# A crystal with the wanted minimum direct gap among crystals that contain sodium

Using PBE+D4 in CP2K, we calculate the minimum direct gap of 9 crystals that contain sodium one by one until one reaches 2.95 eV within 0.20 eV. Relaxation of the structures was done earlier, with PBEsol.

The mean atomic mass is available for all candidates:

| candidate | structure | mean atomic mass (u) |
|---|---|---|
| NaLiCl2 | Amm2 | 25.21 |
| NaCl | rock salt | 29.22 |
| NaLiSe2 | P6_3/mmc | 46.97 |
| NaAgCl2 | Amm2 | 50.44 |
| K2NaGaCl6 | Fm-3m | 38.36 |
| Na3As2PBr2 | Fmm2 | 51.20 |
| KNaH2O2 | Pm | 16.02 |
| Na2S | Pnma | 26.01 |
| RbNaLi2O2 | Pmn2_1 | 25.72 |

In earlier results for crystals that contain sodium, the minimum direct gap is mostly smaller where the mean atomic mass is higher. This is used to pick candidates.

Run 1, NaLiCl2: 5.07 eV. Above target. The next candidate, K2NaGaCl6, has a higher mean atomic mass of 38.36 u and gives 2.79 eV. This crystal fits the target within tolerance, so the search stops here.